# Control of band gap in RbI (CsCl type) by thickness of a film with (110) faces

At what thickness of a film with (110) faces does the band gap of RbI (CsCl type) reach 4.10 eV, within 0.01 eV? Calculations with HSE06 in VASP are used to answer this. The crystal structures were relaxed beforehand with PBEsol. Calculations are available only at 9.2, 12.3, 15.4 and 18.5 Å.

The search begins at 15.4 Å, with a result of 4.20 eV.
The result is too high. With only one point the direction is unknown, so the next run is at 9.2 Å, giving 4.10 eV.
This meets the target of 4.10 eV within the tolerance, and no further runs are needed.